Among 12 crystals of three elements, we look for one whose minimum direct gap equals 3.23 eV to within 0.10 eV. The minimum direct gap is calculated with r2SCAN in the unnamed plane-wave code, one candidate after another. The geometries entering these calculations come from a prior relaxation with rVV10.

To steer the search we use the mean atomic mass, which is already known for every candidate, as shown in the table below.

```
candidate         mean atomic mass (u)
GaSBr (Pmmn)                        61
Hf3Se2S4 (P-3m1)                    91
SnSb2Te4 (R-3m)                    125
GeSnTe2 (Pmn2_1)                   112
CdSnO2 (P4/nmm)                     66
AlBN2 (P3m1)                        16
AlB2P3 (Amm2)                       24
AlB3N4 (Amm2)                       14
Pb2SeS (Amm2)                      131
LuSBr (Pmmn)                        96
AlB3Sb4 (Amm2)                      68
Cd2SeS (Amm2)                       84
```

Our choice is guided by earlier results for crystals of three elements, in which a higher mean atomic mass mostly went along with a smaller minimum direct gap.

The first candidate is Cd2SeS, and the calculation gives a minimum direct gap of 1.01 eV.

To raise the result, a candidate with a lower mean atomic mass is selected: AlB3N4 (14 u), giving 3.26 eV.

That falls within the tolerance, so the search ends here with this crystal after two runs.